One candidate at a time, the density is calculated with PET-MAD-S 1.6+D3(BJ) in UPET until one of 17 crystals that contain chlorine gives 4.8 g/cm³ within 0.2 g/cm³.

Each candidate's mean atomic mass is already available:

| candidate | structure | mean atomic mass (u) |
|---|---|---|
| Ca3MgCl8 | C2/m | 35.7 |
| YTaBr2Cl6 | P1 | 64.2 |
| CsCl | rock salt | 84.2 |
| AgBiCl2O | Cmcm | 80.7 |
| Li2BrCl | Imma | 32.3 |
| Be2InN2Cl | P-6m2 | 32.7 |
| ScCuBr2Cl2 | Cm | 56.5 |
| LuYCl6 | C2 | 59.6 |
| Li5PS4Cl2 | Amm2 | 22.1 |
| AgBiAsCl | R3m | 106.8 |
| SiPCl | Cc | 31.5 |
| Li5Br2Cl3 | R-3m | 30.1 |
| LiAsCl6 | R-3 | 36.8 |
| Zr2Br7Cl | P1 | 77.7 |
| Hg3Bi2S2Cl8 | C2/m | 91.2 |
| La2Br5Cl | Pm | 89.1 |
| BiCl | C2/m | 122.2 |

Among crystals that contain chlorine, those with a higher mean atomic mass have mostly had a higher density in earlier results. The choice follows this trend.

Run 1: Zr2Br7Cl. Result 4.1 g/cm³. A higher mean atomic mass should raise the result. Candidate Hg3Bi2S2Cl8 (91.2 u) gives 5.7 g/cm³. A linear estimate through the last two points gives a mean atomic mass of about 83.6 u. Candidate CsCl (84.2 u) is nearest and gives 3.3 g/cm³. The last two results, joined by a straight line, place the target near a mean atomic mass of 88.6 u. Of the remaining candidates, La2Br5Cl (89.1 u) is closest. Result 4.9 g/cm³. This crystal is the one sought. Search complete.